Calculations with PBE in the unnamed plane-wave code serve to find the biaxial strain in the (001) plane that brings the maximum zone-centre phonon frequency without LO shift of RbNaH2O2 (Pm) to 3733.73 cm⁻¹, to within 0.40 cm⁻¹. Calculations are available only at 0, +1, +2 and +3 %, so the answer must be chosen from these settings.

In the first run, at 0 %, the value obtained is 3725.42 cm⁻¹.

The opening run, at the outermost setting, returned a value that is too low. The remaining candidates all lie on one side of it, so +2 % follows, with a result of 3731.57 cm⁻¹.

A straight line through the two latest results gives about +2.7 % for the target. The nearest available setting, +3 %, yields 3733.72 cm⁻¹.

With this result inside the tolerance, the search stops.